We look for the share of Sr replaced by Pb at which SrTe (rock salt) has a density of 8.323 g/cm³, within 0.200 g/cm³, using PBEsol calculations in Quantum ESPRESSO. Calculations are available only at the following settings: 0, 25, 50, 75 and 100 %.

Starting at 25 %, the run gives 5.731 g/cm³. The value is below the target, but the direction is not yet known, so we try 0 %. This gives 4.958 g/cm³. The direction was wrong. Going to the other side, to 75 %, gives 7.428 g/cm³.

The last step went the right way but not far enough, so 100 % comes next. It gives 8.347 g/cm³. This lies within the tolerance of the target, so the search ends after four runs. Between the runs, an interpolation places 8.323 g/cm³ at about 99.3 %.